The aim is to identify which of 9 crystals of three elements has a band gap of 1.414 eV, within 0.090 eV. The band gap is calculated for one candidate at a time with G0W0@PBE in VASP. All structures were relaxed beforehand with r2SCAN+D3(BJ), and these geometries were kept for the present calculations.

Known values of the mean atomic mass for all candidates are given in the following table.

| candidate | structure | mean atomic mass (u) |
|---|---|---|
| ZrPtS4 | P2/m | 69 |
| MoTeSe | P6_3mc | 101 |
| ZrSn2S6 | C2/m | 58 |
| Al2TeSe | P6_3mc | 65 |
| MgZrO3 | P4mm | 33 |
| BiTeF | P6_3mc | 119 |
| MgTiSe3 | P4mm | 62 |
| ScAlCl6 | R3 | 36 |
| W2SeS3 | Pmm2 | 90 |

The choice of candidates is guided by earlier results for crystals of three elements, in which a higher mean atomic mass mostly goes with a smaller band gap.

Starting with MgZrO3, a value of 3.557 eV was obtained. To bring the value down, the search moved to a higher mean atomic mass: Al2TeSe, with 65 u, gave 1.715 eV. A straight line through the last two results put the target at a mean atomic mass of about 70 u. Of the remaining candidates, ZrPtS4 came nearest (69 u) and gave 1.434 eV. The target of 1.414 eV is thereby met within the tolerance, and this crystal is identified as the one sought.